It was to be determined at which biaxial strain in the (0001) plane the density of Te (P3_121) comes to 6.07 g/cm³ within 0.01 g/cm³. Calculations were performed with GPAW at the PBE level. The accessible settings are restricted to -1, -0.5, 0, +0.5 and +1 %, and no runs are possible at any other value.

The starting point was 0 %, for which 6.11 g/cm³ was found. A value that is too high has been obtained up to this point. Since stretching a crystal usually lowers its density, the setting +1 % is selected next, and the result is 6.03 g/cm³. The last two results, joined by a straight line, place the target at about +0.50 %. At +0.5 %, the nearest setting available, 6.07 g/cm³ was obtained. This lies within the tolerance, and the search is ended.